Among 15 crystals of four elements, we looked for one with a band gap of 1.391 eV, within 0.200 eV. The band gap was calculated with HSE06 in VASP 6.6.1, candidate by candidate. The crystal structures had been relaxed with PBEsol before these calculations.

Each candidate came with a known mean atomic mass, shown below.

```
candidate           mean atomic mass (u)
Ba2TaBiO6 (Pmm2)                    76.1
Hg4TeSe2S (P3m1)                   140.0
Zn2CdHgTe4 (Cm)                    119.3
NaCu3Ag2Cl6 (P31m)                  53.5
YSc2In3N6 (Cm)                      50.6
Sr3ZrTi2O9 (P-3m1)                  39.6
Sr2TiSnO6 (I4/m)                    43.8
ScAl4GaN6 (Cm)                      25.6
Al3GaSbAs3 (Ima2)                   62.1
LiGa2CuS4 (I-42m)                   42.3
LaAl2BiO6 (I-42m)                   49.8
AlFe2BiO6 (R3)                      44.4
NaLi3V4O12 (C2)                     22.0
Ca2ZrTiO6 (Fm-3m)                   31.5
La2GePbO6 (P4/mmm)                  65.4
```

For crystals of four elements, earlier data linked mean atomic mass and band gap. A higher mean atomic mass mostly came with a smaller band gap. That guided which candidate we tried. A first calculation on Ba2TaBiO6 gave a band gap of 2.770 eV. This was too high. We picked Zn2CdHgTe4, with a higher mean atomic mass of 119.3 u. The result was 1.323 eV. That was within the tolerance, so this crystal was the one sought. No more crystals were tried.